Here is how I found the biaxial strain in its plane at which ScSbTeSe2 (single layer) has a mean nearest-neighbour distance of 2.7739 Å, to within 0.0020 Å. All runs were done with LDA in GPAW. Bear in mind that the calculations can be set up at 0, +0.5, +1 and +2 % and at no other settings.

I started at 0 % and got 2.7628 Å. Since the value was too low and stretching a crystal usually moves its atoms apart, the sensible next step was +1 %. It gave 2.7706 Å. That step went the right way but not far enough, so I went further on to +2 %, which gave 2.7785 Å. The search ended without a match. The target of 2.7739 Å lies between the results for the neighbouring settings +1 % and +2 %, but neither comes within the tolerance. +1 % is the closer one, giving 2.7706 Å. Interpolating linearly between the two, the target would be reached at about +1.42 %.